The search covers 14 crystals that contain aluminium, of which one with a shear modulus of 108.62 GPa, to within 4.00 GPa, is required. Each candidate is calculated individually with PET-MAD-S 1.6 in UPET 0.3.1.

Previous calculations supply the following values of the formation energy for the candidates.

| candidate | formation energy (eV/atom) |
|---|---|
| Al4PN3 (P3m1) | -1.1819 |
| Al2AsP (F-43m) | -0.6684 |
| ScAl2Ga3As6 (P31m) | -0.5597 |
| Al2Ga3InN6 (P31m) | -0.8999 |
| Al5GeSn2 (P3m1) | 0.2058 |
| Al5InSb2As4 (Pm) | -0.4249 |
| AlWCN (P3m1) | -0.3312 |
| ScAlIn4N6 (Cm) | -0.6296 |
| Sc2AlGaN4 (Imm2) | -1.4346 |
| YSc2AlN4 (C2/m) | -1.8186 |
| Al2Ga2Sb3As (R3m) | -0.3021 |
| Zr4AlN3 (P6_3/mmc) | -1.6039 |
| RbLaAl2Ge2 (Pmm2) | -0.3605 |
| Al3GaPN3 (Cm) | -0.9811 |

In earlier results for crystals that contain aluminium, the formation energy and the shear modulus mostly move in opposite directions, those with a higher formation energy having a lower shear modulus. This serves as a guide to the choice.

The search begins with Sc2AlGaN4, whose shear modulus is calculated to be 156.58 GPa. Since the value exceeds the target, the next candidate should have a higher formation energy. The choice falls on Al2Ga3InN6 (-0.8999 eV/atom), which gives 106.44 GPa. This identifies the crystal sought, and the search concludes after two runs.